### The biaxial strain in the (0001) plane that brings AlInP2 (P3m1) to the wanted bulk modulus

For AlInP2 (P3m1), I look for the biaxial strain in the (0001) plane at which the bulk modulus comes to 72 GPa, within 1 GPa, using PBEsol in Quantum ESPRESSO. The available runs cover -1.6, -0.8, 0, +0.8 and +1.6 %, with nothing in between.

I start at +1.6 % and get 68 GPa.

A value below the target came from the very first run, which used an extreme setting. Only the settings on the opposite side are left, and +0.8 % is tried next, giving 72 GPa. This lies within the tolerance, so I stop the search.